**Setting the lattice parameter c of Hf (hcp) by pressure**

For Hf (hcp), we look for the pressure that brings the lattice parameter c to 5.0577 Å, to within 0.0040 Å, using PBE calculations in CP2K 2026.2. For this, the options are 0, 1.5, 3, 4.5 and 6 GPa, with nothing outside that list.

At 0 GPa, the first result is 5.0772 Å.

So far the result is too high, and pressure usually shortens the lattice parameters. That points to 1.5 GPa, and the run there gives 5.0555 Å.

Close enough to 5.0577 Å, so no further runs are needed.